**Screening crystals of space group P3m1 by estimated Vickers hardness**

We calculate the estimated Vickers hardness of 12 crystals of space group P3m1 with r2SCAN in VASP, one candidate at a time, until one comes within 0.30 GPa of 6.86 GPa. Each candidate's mean nearest-neighbour distance is known from previous calculations and is listed below.

```
candidate   mean nearest-neighbour distance (Å)
GaB2As3                                    2.13
AlGa5As6                                   2.45
Si3C                                       2.03
Ga3SbAs2                                   2.49
AlGa2SbAs2                                 2.49
Ga2SbAs                                    2.51
Al2GaP3                                    2.37
Al2InP3                                    2.39
Al3P2N                                     2.13
In6SbAs5                                   2.66
In2BAsP2                                   2.30
Si2Ge                                      2.38
```

The search draws on a trend seen in earlier results for crystals of space group P3m1: a larger mean nearest-neighbour distance mostly comes with a lower estimated Vickers hardness. Our first calculation is for Si2Ge, with a result of 9.97 GPa. The result is above the target. Next is Ga2SbAs, whose mean nearest-neighbour distance is larger at 2.51 Å, and it comes out at 5.67 GPa. Below target. Going to a smaller mean nearest-neighbour distance, we calculate AlGa5As6 (2.45 Å) and get 7.16 GPa. This is the crystal we were looking for, and the search ends here.